Using the biaxial strain in the (001) plane to bring the band gap of SiGe (zinc blende) to a wanted value

The task in this exercise is to find the biaxial strain in the (001) plane that brings the band gap of SiGe (zinc blende) to 0.200 eV, to within 0.010 eV, using PBEsol as implemented in GPAW 26.7.0. Calculations are available only at the following settings: -2.25, -1.5, -0.75 and 0 %.

A first calculation at −1.5 % returns 0.294 eV. Because the result is too high and one run gives no direction, we add a run at −0.75 %, which yields 0.383 eV.

A straight line through the last two runs reaches the target at about −2.29 %. The nearest available setting is −2.25 %, which gives 0.207 eV. Here the result meets the target within the tolerance, and the search is complete after three runs.

The table below lists every run described above, in the order in which it was made.

```
strain (%)  band gap (eV)
−1.5                0.294
−0.75               0.383
−2.25               0.207
```